The goal is a minimum direct gap of 4.0 eV, within 0.1 eV, among 10 crystals of space group Cm that contain oxygen. We calculate candidates one by one with PBE in SIESTA. All structures come from a prior relaxation with r2SCAN. The table lists the mean atomic mass of each candidate, which is already known.

| candidate | mean atomic mass (u) |
|---|---|
| Mg2Zn3O5 | 32 |
| La3LuO6 | 69 |
| Hf2Si2SO7 | 46 |
| Hf3Ti3N4O6 | 52 |
| Sc2AlGaO6 | 28 |
| Y2HfTiO7 | 47 |
| BaSrHfTiO6 | 55 |
| La3YO6 | 60 |
| La3ScO6 | 56 |
| La3AlO6 | 54 |

Earlier results for crystals of space group Cm that contain oxygen suggest a rule of thumb. If the mean atomic mass is higher, the minimum direct gap is mostly larger as well, and this steers the search. We start with La3ScO6, which gives 3.7 eV. Too low, so we pick La3YO6, with a higher mean atomic mass of 60 u, and get 4.0 eV. This crystal meets the target of 4.0 eV, so the search ends after two runs.